# Finding the pressure that gave ZnHgS2 (P3m1) a set lattice parameter a

Goal: a lattice parameter a of 3.9240 Å (within 0.0030 Å) for ZnHgS2 (P3m1), to be reached by adjusting the pressure. All runs used PBEsol in the unnamed plane-wave code. Runs were possible only at 0, 1, 2 and 3 GPa.

Run 1 was made at 0 GPa and gave 3.9460 Å. So far the result was too high. It is known that pressure usually shortens the lattice parameters. On that basis 2 GPa was chosen next. It gave 3.9026 Å. Fitting a straight line to the last two runs gave about 1.0 GPa. The closest setting on hand, 1 GPa, was run next and gave 3.9237 Å. The result lay within the tolerance, so the search stopped there.